We search among 13 crystals of two elements for one with a band gap of 3.123 eV. A difference of 0.100 eV is allowed. Each candidate is calculated in turn with HSE06@PBE in GPAW. The atomic positions and cells had been relaxed with r2SCAN+D3(BJ) before these runs. Each candidate's mean atomic mass is known in advance. It is listed below.

| candidate | structure | mean atomic mass (u) |
|---|---|---|
| HgI2 | P4_2/nmc | 151.46 |
| SiBr3 | C2/m | 66.95 |
| PBr3 | P6_3 | 67.67 |
| Se3Cl2 | P2_1/c | 61.56 |
| BrF3 | Cmc2_1 | 34.22 |
| SI | Aea2 | 79.48 |
| Bi2Se3 | Pnma | 130.97 |
| CdI2 | P6_3mc | 122.07 |
| GeBr4 | P-43m | 78.45 |
| ZrS3 | P2_1/m | 46.85 |
| GeC | P6_3/mmc | 42.32 |
| H2O | C222_1 | 6.00 |
| PCl3 | P6_3 | 34.33 |

Earlier results hold a useful hint for crystals of two elements. Those with a higher mean atomic mass tend to have a smaller band gap. So the mean atomic mass guides the search.

Our first choice is H2O. The calculated band gap is 6.962 eV.

This lies above the target. So we move to a higher mean atomic mass. CdI2 has 122.07 u and gives 3.054 eV.

This crystal meets the target of 3.123 eV. The search ends after two runs.